Our goal is a density of 14.51 g/cm³, within 0.20 g/cm³, among 11 crystals that contain iron. We compute the density of one candidate after another with PET-OMat-S in UPET 0.3.1. For each candidate, the table gives the known mean atomic mass.

| candidate | mean atomic mass (u) |
|---|---|
| FeNi9Pt2 (Cmmm) | 81 |
| MnFeNi5Pt (P4/mmm) | 75 |
| Li3Fe3Se4 (Cm) | 50 |
| Mn2Fe2Ni (Fmm2) | 56 |
| FeCuPt2F12 (P-1) | 46 |
| Fe9Co5Ni2 (P4/mmm) | 57 |
| Sc2GaFe3 (P6_3/mmc) | 55 |
| FeCo2Ni (Pmmm) | 58 |
| Fe2Co2Pt3 (I4mm) | 116 |
| MnFePd2 (P4/mmm) | 81 |
| Fe2Si (P-3m1) | 47 |

Earlier results on crystals that contain iron point to a trend: where the mean atomic mass is higher, the density is mostly higher. This trend guides the choice.

1. For FeCuPt2F12, our first candidate, the density is 5.66 g/cm³.
2. The value is too low. Next comes Fe2Co2Pt3, whose mean atomic mass of 116 u is higher, and it gives 14.48 g/cm³.

The result lies within the tolerance of the target, which makes this the crystal we seek.